**Which of the films with (100) faces that contain nitrogen has the wanted band gap**

The task was to find a crystal with a band gap of 2.15 eV, within 0.10 eV, among 10 films with (100) faces that contain nitrogen. Calculations used PBE in VASP, one crystal after another. Earlier work had computed the mean nearest-neighbour distance for all candidates. The values follow.

```
candidate	crystal structure	film	mean nearest-neighbour distance (Å)
TiTaN(100)	Cmmm	7.0 Å	2.09
GaAlN2(100)	Pca2_1	5.5 Å	1.82
Li2CN2(100)	I4/mmm	5.6 Å	1.55
YScN2(100)	P4/nmm	10.1 Å	2.20
Al2BN3(100)	Cmc2_1	4.5 Å	1.69
Cs2SeC2SN2(100)	–	8 Å, Se at the surface	1.83
Ta2Nb3N5(100)	C2	10.3 Å	2.15
ScAlInN3(100)	–	10 Å, Sc at the surface	1.98
Ti2N(100)	rutile	9.9 Å	2.05
YSc2Al2N5(100)	C2/m	4.6 Å	1.91
```

Among films with (100) faces that contain nitrogen, a larger mean nearest-neighbour distance had mostly gone with a smaller band gap in earlier results. We used this to choose. Ta2Nb3N5(100) was calculated first. The band gap was 0.00 eV. Too low. The next candidate needed a smaller mean nearest-neighbour distance. GaAlN2(100) had 1.82 Å and gave 2.14 eV. This was the one. It met the target of 2.15 eV, and the search ended after two runs.